The task: find the thickness of a film with (10-10) faces at which MgTe (NiAs type) has a minimum direct gap of 3.36 eV, give or take 0.03 eV. Each trial is a GLLB-SC calculation run in GPAW 26.7.0. A relaxation with r2SCAN provided the crystal structures for these calculations. The available settings are limited to 7.2, 10.9, 14.5 and 18.1 Å.

Our first try is at 18.1 Å, and it comes out at 3.06 eV. We began at one end of the range and got a value below the target. The search can only continue in one direction now. Trying 10.9 Å gives 3.37 eV. This is within the tolerance, so the search ends here.